# Tuning the minimum direct gap of In2SiGeO7 (Cm) by biaxial strain in the (100) plane

To find out which biaxial strain in the (100) plane brought the minimum direct gap of In2SiGeO7 (Cm) to 2.406 eV (within 0.007 eV), I did a series of calculations in Quantum ESPRESSO with PBEsol. Runs were possible at -1.6, -0.8, 0, +0.8 and +1.6 % and at no other settings.

The starting point was 0 %, and the run there gave 2.494 eV.
The value was above the target, but a single run gave no direction, so I tried +1.6 % as well. That gave 2.409 eV.
That was within the tolerance of the target, so the search stopped there.